Which of 10 films with (11-20) faces has an electron affinity of 4.1 eV, within 0.1 eV? Candidates are calculated one at a time with PW91 in VASP. No relaxation was part of these runs. The structures had already been relaxed with PBEsol.

Known band gaps of the candidates, taken from earlier calculations:

| candidate | crystal structure | film | band gap (eV) |
|---|---|---|---|
| Zn2HgTe2Se(11-20) | P3m1 | 8.6 Å | 1.293 |
| Si3Ge(11-20) | R3m | 3.9 Å, H-capped | 2.139 |
| TaGe2Sb(11-20) | R3m | 3.7 Å | 0.509 |
| SiGeSn2(11-20) | R3m | 6.4 Å, H-capped | 1.084 |
| NaS(11-20) | P6_3/mmc | 11.1 Å | 1.270 |
| Ga5Sb2As2P(11-20) | R3m | 8.2 Å | 0.788 |
| GaInSb2(11-20) | P3m1 | 8.9 Å | 0.929 |
| CaIn2P2(11-20) | P6_3/mmc | 4.0 Å | 0.655 |
| VGaC2(11-20) | P6_3mc | 8.3 Å | 0.393 |
| Na2TaNbO6(11-20) | R-3 | 11.0 Å | 2.790 |

Earlier results for films with (11-20) faces show that those with a larger band gap mostly have a smaller electron affinity. This guides the choice among the candidates.

1. A first calculation on Na2TaNbO6(11-20) returns 3.8 eV.
2. Since this falls short, a candidate with a smaller band gap is chosen: Si3Ge(11-20) (2.139 eV), which returns 3.0 eV.
3. Against expectation, Si3Ge(11-20) lands further from the target. Clearly band gap is not the only factor, and the search continues. With the value too low, VGaC2(11-20) comes next for its smaller band gap of 0.393 eV, and it gives 4.1 eV.

Found it. This crystal meets the tolerance after three runs.